The aim is to identify, among 10 films that contain gallium, a crystal whose band gap is 2.443 eV to within 0.100 eV. Candidates are calculated one after another with PBEsol using GPAW 26.7.0.

For reference, the mean nearest-neighbour distances of the candidates, taken from earlier calculations, are as follows.

\begin{tabular}{lrrr}
\hline
candidate & crystal structure & film & mean nearest-neighbour distance (Å) \\
\hline
TaGa3(100) & I4/mmm & 5.7 Å & 2.69 \\
GaF3(10-10) & R-3c & 4.3 Å & 1.87 \\
LiGaS2(100) & Pna2\_1 & 13.1 Å & 2.28 \\
AlGa3In2As6(10-10) & P31m & 6.1 Å & 2.48 \\
LiGaTe2(11-20) & R3m & 4.3 Å & 2.55 \\
Nb2GaRh(110) & Pmmm & 11.6 Å & 2.68 \\
YGa3(111) & Cu3Au type & 12.2 Å & 2.89 \\
AlGaCu(110) & half-Heusler & 8.1 Å & 2.49 \\
LiGaSe2(110) & I-42d & 10.4 Å & 2.41 \\
AlGa2As3(010) & Cm & 12.1 Å & 2.45 \\
\hline
\end{tabular}

For films that contain gallium, earlier results indicate that mean nearest-neighbour distance and band gap mostly move in opposite directions. Candidates with a larger mean nearest-neighbour distance are therefore expected to have a smaller band gap.

The search starts with Nb2GaRh(110), which gives 0.000 eV.

This result is too low. A crystal with a smaller mean nearest-neighbour distance is therefore next. This is LiGaS2(100), with a mean nearest-neighbour distance of 2.28 Å. It gives 2.446 eV.

As the result falls within the tolerance, this crystal is the one the search was for.